# A target minimum direct gap among crystals that contain silicon

We want a crystal with a minimum direct gap of 5.9 eV, to within 0.2 eV, from a list of 14 crystals that contain silicon. The calculations, with WC in GPAW 26.7.0, go one candidate at a time. These calculations start from structures that had already been relaxed, using PBEsol rather than the method applied here.

The following table shows the mean atomic mass of each candidate, a property available before the search begins.

| candidate | structure | mean atomic mass (u) |
|---|---|---|
| SiGe | zinc blende | 50.4 |
| Si3SnO8 | C2 | 27.6 |
| ZrSiC2 | R3m | 35.8 |
| SiO2 | P4_32_12 | 20.0 |
| Si2Sn | I-4m2 | 58.3 |
| HfSi3O8 | C2/m | 32.6 |
| Si2GeN4 | P2_1/m | 26.4 |
| ZrSi2SnO8 | Pm | 32.8 |
| Si5SnC6 | P3m1 | 27.6 |
| SiGeSnN4 | Cm | 39.4 |
| Si3GeO8 | C2 | 23.7 |
| LuYSi2O7 | C2 | 39.3 |
| ZrSiO4 | I4_1/a | 30.6 |
| Si2SnCO8 | Imm2 | 26.2 |

For crystals that contain silicon, earlier results suggest a useful rule: where the mean atomic mass is higher, the minimum direct gap is mostly smaller. This helps decide which candidate to try.

We start with Si2GeN4. Its minimum direct gap is 3.8 eV. This is too low, so the next candidate should have a lower mean atomic mass: SiO2, with 20.0 u. It gives 5.8 eV. This result is within the tolerance, and so this crystal is the answer to the search.